This part of the work searches over biaxial strain in the (001) plane for Sn4Te2SeS (P2/m) until its density matches 5.95 g/cm³ to within 0.02 g/cm³, using rev-vdW-DF2 calculations in CP2K. The available settings are -3, -1.5, 0, +1.5 and +3 %, and nothing in between can be run.

The first run, at 0 %, gives 5.79 g/cm³. So far the result is too low. Since stretching a crystal usually lowers its density, we moved to -1.5 % next, and that gave 5.87 g/cm³. From the last two points, a straight line hits the target at roughly -3.0 %. The closest setting on offer is -3 %, with a result of 5.96 g/cm³. With 5.96 g/cm³ at -3 %, the target of 5.95 g/cm³ is met, and we stop there after three runs.